Calculations with PBEsol0 in VASP 6.6.1 are used to find a biaxial strain in the (0001) plane for La2MgSiO6 (R-3). At that setting, the band gap should equal 5.78 eV within 0.03 eV. The structures used here come from an earlier relaxation with HSE06. Calculations are available only at the following settings: -3.6, -2.4, -1.2 and 0 %.

At 0 %, the starting point, the value is 6.28 eV. The value from the first run is too high. That run used the outermost setting, so nothing lies further in that direction. We therefore turn to −1.2 %, and obtain 6.12 eV.

On a linear estimate, the target lies at about −3.7 %. The nearest setting we can use is −3.6 %. There the value is 5.78 eV. This lies within the tolerance of the target, so the search ends.

The table gives every run from the steps above. Rows follow the order of calculation.

\begin{tabular}{lr}
\hline
strain (\%) & band gap (eV) \\
\hline
0 & 6.28 \\
-1.2 & 6.12 \\
-3.6 & 5.78 \\
\hline
\end{tabular}